### Target lattice parameter c of BaPtSb (P-6m2) and the corresponding share of Ba replaced by Sr

This memo sets out a search for the share of Ba replaced by Sr giving BaPtSb (P-6m2) a lattice parameter c of 4.968 Å within 0.020 Å, using r2SCAN calculations in the unnamed code. The settings that can be calculated are 0, 33.3, 66.7 and 100 %. Values in between cannot be run.

The initial run was made at 100 % and gave 4.567 Å.

The first result, taken at the end of the range, falls short of the target. That leaves settings on one side only, and 66.7 % is tried next, giving 4.715 Å.

A straight line through the last two runs suggests 10 %. The nearest setting that can be used is 0 %, giving 4.959 Å.

The result is within tolerance of the target of 4.968 Å, and the search closes here.